# Which pressure brings SiGe (P3m1) to the wanted lattice parameter a

At which pressure does SiGe (P3m1) reach a lattice parameter a of 3.872 Å, within 0.005 Å? I worked this out with B3LYP calculations in the unnamed plane-wave code. Only 0, 1.5, 3, 4.5 and 6 GPa are available as settings for these runs.

The run at 1.5 GPa came first, with 3.937 Å. With the current value too high, and given that pressure usually shortens the lattice parameters, the sensible next step was 4.5 GPa. It produced 3.892 Å. The last two runs, joined by a straight line, point to roughly 5.8 GPa. I used 6 GPa, the closest available, and it gave 3.872 Å. Since that falls inside the tolerance, no further runs were needed. In total it took three runs.

For reference, here are all of these runs in a table, in the order they were done.

```
pressure (GPa)  a (Å)
1.5             3.937
4.5             3.892
6               3.872
```